# Pressure as a handle on the lattice parameter b of Zr3HfO8 (Pmmm)

Task: find the pressure at which the lattice parameter b of Zr3HfO8 (Pmmm) reaches 5.08 Å, within 0.01 Å. Each trial is a PET-MAD-S 1.6 calculation in UPET. The settings that can be run are 0, 3, 6 and 9 GPa, and nothing in between.

We start at 3 GPa and obtain 5.06 Å. So far the result is too low, and it is known that pressure usually shortens the lattice parameters. The search therefore continues with 0 GPa and obtains 5.08 Å. This result lies within the tolerance, and the search ends here.